### Tuning the Fermi velocity of Al2Pt (antifluorite) by biaxial strain in the (110) plane

At which biaxial strain in the (110) plane does the Fermi velocity of Al2Pt (antifluorite) equal 9.69 ×10⁵ m/s, within 0.01 ×10⁵ m/s? PBE calculations in CP2K 2026.2 are used to answer this. Runs are available at 0, +0.8, +1.6 and +2.4 % and at no intermediate or further settings.

At 0 %, the first calculation gives 9.82 ×10⁵ m/s. With the first run at the edge of the range giving too high a value, the search could only move in one direction. +0.8 % was therefore used next and gave 9.76 ×10⁵ m/s.

A straight line through the last two runs reaches the target at about +1.73 %. The nearest available setting is +1.6 %, which gives 9.68 ×10⁵ m/s. This meets the target within the tolerance. The search stops here, with three runs made in total.